### A hunt through crystals that contain indium for a given minimum direct gap

The task: find, among 10 crystals that contain indium, a crystal whose minimum direct gap comes within 0.1 eV of 2.3 eV. VASP computes one candidate after the other with mBJ. We take the structures as relaxed with PBEsol and do not relax them again. We already know the mean atomic mass for all candidates. Here are the values.

| candidate | mean atomic mass (u) |
|---|---|
| AlGaInSb3 (P3m1) | 96.13 |
| YGaIn2O6 (R3) | 48.43 |
| AlIn3As4 (Cm) | 83.89 |
| VInCd2O6 (C2/m) | 48.66 |
| Al2InN3 (P3m1) | 35.13 |
| AlInSe3 (C2/m) | 75.74 |
| Sc2AlInN4 (I-4m2) | 35.97 |
| AlGaInN3 (P3m1) | 42.26 |
| InP (zinc blende) | 72.90 |
| YScInN3 (P3m1) | 48.45 |

The search draws on a trend in earlier results for crystals that contain indium. Those with a higher mean atomic mass mostly show a smaller minimum direct gap.

First up is AlIn3As4, yielding 1.1 eV.

To raise the value, we try VInCd2O6, with a mean atomic mass of 48.66 u, which is lower. It returns 2.3 eV.

The result for VInCd2O6, 2.3 eV, meets the target, and the search ends after two runs.